Determination of the biaxial strain in the (010) plane at which W2TeSe3 (Imm2) attains a specified density

Calculations with PBE+D3(BJ) in VASP 6.6.1 are used to establish the biaxial strain in the (010) plane that gives W2TeSe3 (Imm2) a density of 9.80 g/cm³, to within 0.01 g/cm³. Calculations are available only at the settings -1.5, -1, -0.5 and 0 %.

The search is begun at 0 %, where 9.64 g/cm³ is found. So far the value is too low. It is known that stretching a crystal usually lowers its density, and the search is therefore moved to −0.5 %, where 9.72 g/cm³ results. The last two runs, joined by a straight line, put the target at roughly −1.00 %. The run is made at −1 %, the nearest available setting, and gives 9.79 g/cm³. Agreement with the target within the tolerance is reached, and the search is closed, three runs having been made.